## Finding a crystal with a chosen minimum direct gap among crystals that contain silicon

Using LDA in VASP 6.6.1, we work through 12 crystals that contain silicon, one at a time, in search of a minimum direct gap of 1.4 eV within 0.1 eV.

The table below collects the mean nearest-neighbour distance of every candidate from earlier calculations.

| candidate | structure | mean nearest-neighbour distance (Å) |
|---|---|---|
| MgSiN2 | I-42d | 1.828 |
| SiGeN2O | P2_1 | 1.690 |
| SiGe3O8 | Immm | 1.819 |
| HfSiGePbO8 | P-1 | 1.858 |
| SrGaSiH | P3m1 | 2.080 |
| TiSi3O8 | C2 | 1.628 |
| SiSe2O6 | P2_1/c | 1.732 |
| Ga2SiS | I-42d | 2.368 |
| MgSiAs2 | I-42d | 2.410 |
| Zn4Si3GeAs8 | P-4 | 2.377 |
| MgSiP2 | I-42d | 2.310 |
| HfSiO4 | I-4m2 | 1.818 |

Earlier results establish a rule that holds for crystals that contain silicon: as the mean nearest-neighbour distance rises, the minimum direct gap mostly falls. This rule steers the search.

For the first candidate, TiSi3O8, the calculation yields 4.6 eV.

To bring the result down, we take a crystal with a larger mean nearest-neighbour distance, namely MgSiP2 at 2.310 Å. Its result is 1.1 eV.

The value falls short of the target, so we move to SrGaSiH, whose mean nearest-neighbour distance of 2.080 Å is smaller. It gives 1.1 eV.

Since the result is too low, the next candidate has a smaller mean nearest-neighbour distance. We choose HfSiGePbO8 (1.858 Å) and obtain 1.4 eV.

With this value within the tolerance, the search has found its crystal after four runs.